# Searching among crystals that contain oxygen for a crystal with a given density

Here I look among 16 crystals that contain oxygen for one with a density of 2.316 g/cm³ within 0.300 g/cm³, calculating each candidate in turn with SevenNet-l3i5 in SevenNet. The mean atomic mass of each candidate is already known and listed below.

| candidate | structure | mean atomic mass (u) |
|---|---|---|
| SrHf2PbO6 | Amm2 | 74.8 |
| ZrHf2TiO8 | Pmm2 | 52.0 |
| CaCuPbO4 | I4mm | 53.5 |
| Sr2TiPbO6 | I4/m | 52.6 |
| ZrGeO3 | cubic perovskite | 42.4 |
| Ca2ZrSnO6 | Pmm2 | 38.6 |
| ScAl5WO12 | P1 | 29.2 |
| Ba3In2O6 | I4/mmm | 67.1 |
| SiO2 | C222_1 | 20.0 |
| Ca2HfSnO6 | Fm-3m | 47.3 |
| HfO2 | Pca2_1 | 70.2 |
| SiCO4 | P4/nbm | 17.3 |
| YScTi2O6 | P3m1 | 32.6 |
| CoPtO2 | R-3m | 71.5 |
| BaSrZrHfO6 | P4mm | 59.1 |
| ScGaCuO4 | R3m | 34.6 |

I choose using a trend from earlier results for crystals that contain oxygen: where the mean atomic mass is higher, the density is mostly higher as well. First I calculate ZrGeO3: 4.947 g/cm³. To bring the value down I need a lower mean atomic mass, so I calculate SiO2 (20.0 u) and find 2.110 g/cm³. The result is within the tolerance, so this is the crystal I wanted.